The task: find the pressure at which PdPb2 (I4/mcm) has a lattice parameter c of 5.7802 Å, within 0.0020 Å. We use PBEsol in VASP for each run. Keep the available settings in mind. They are 0, 0.5, 1 and 1.5 GPa, and nothing in between.

The first try is at 0 GPa, and it gives 5.8151 Å. The last value was too high. Since pressure usually shortens the lattice parameters, the right move is toward 1 GPa. The result there is 5.7916 Å. The linear estimate from the last two runs is about 1.49 GPa. The nearest setting is 1.5 GPa. There we get 5.7791 Å. That is within the tolerance, so the search stops here.

The table below lists all of these runs, in the order they were made.

```
pressure (GPa)   c (Å)
0               5.8151
1               5.7916
1.5             5.7791
```